## Picking a crystal by its minimum direct gap from crystals that contain selenium

Here we have 9 crystals that contain selenium, and we look for one with a minimum direct gap of 4.2 eV, within 0.1 eV. The minimum direct gap is calculated for one candidate at a time with HSE06@PBE in GPAW. Before these calculations, the crystal structures had been relaxed with a different method, PBE. Here is the mean atomic mass of each candidate, which is already known:

| candidate | structure | mean atomic mass (u) |
|---|---|---|
| Cd2SeSO8 | Pm | 39 |
| Pb6Te3Se2S | C2 | 151 |
| Cd8Te3Se2S3 | Pm | 96 |
| Cd3SeS2 | P3m1 | 80 |
| Lu2Se2S | P-6m2 | 108 |
| Na3NbSe4 | I-43m | 60 |
| Zn3Be3Se2S4 | Cm | 42 |
| ZnIn2Se4 | I-42m | 87 |
| Mg2Cd2HgSe5 | P3m1 | 87 |

Earlier results tell us something useful about crystals that contain selenium: when the mean atomic mass is higher, the minimum direct gap is mostly smaller. This guides which candidate we pick.

First we calculate Cd3SeS2 and get a minimum direct gap of 1.5 eV. Since the result is too low, the next candidate should have a lower mean atomic mass. We take Cd2SeSO8 (39 u) and get 4.3 eV. This crystal meets the target of 4.2 eV, so no more candidates need to be checked. In total the search took two runs.